To find out which thickness of a film with (110) faces brought the band gap of GaP (zinc blende) to 1.37 eV (within 0.01 eV), I did a series of calculations in GPAW 26.7.0 with r2SCAN. I used structures that had been relaxed beforehand with PBEsol. I was limited to runs at 3.8, 7.7, 11.5 and 15.4 Å, so no intermediate settings were tried.

Starting at 3.8 Å, I got 2.15 eV.

The result from the first run, made at an end setting, was too high. Because no setting existed past that end, the search could only continue in one direction, and 7.7 Å gave 1.49 eV.

Right direction, not far enough. The next run, further along at 11.5 Å, gave 1.40 eV.

That moved in the right direction but fell short, so I went further, to 15.4 Å, which gave 1.37 eV.

That was within the tolerance of the target, so the search stopped there.